The question is at which share of Sn replaced by Hf the entropy at 298 K of SnO2 (rutile) reaches 18.60 J/(K·mol of atoms), within 0.10 J/(K·mol of atoms). I answered it with calculations using PBEsol in VASP. The available runs are at 0, 25, 50, 75 and 100 %, and computing at any other setting was not possible.

A first run at 0 % yields 18.41 J/(K·mol of atoms). With the first run at the end of the range already too low, the search could only move one way. Running 25 % gave 18.92 J/(K·mol of atoms). No setting hits the target. The target of 18.60 J/(K·mol of atoms) lies between the results for 0 % and 25 %, two neighbouring settings, but neither is within tolerance. The closest is 0 % at 18.41 J/(K·mol of atoms), and a straight line between the two results reaches the target at about 9 %.